I want the pressure at which Ta5MoC6 (C2/m) has a lattice parameter b of 3.1313 Å, to within 0.0030 Å. To find it, I run PBEsol calculations in VASP 6.6.1. I can only carry out calculations at 0, 5, 10 and 20 GPa and at no other setting.

My first calculation is at 5 GPa, and the result is 3.1167 Å. With the value too low, I use the fact that pressure usually shortens the lattice parameters and pick 0 GPa next. This gives 3.1313 Å. The result lies within the tolerance, and I end the search.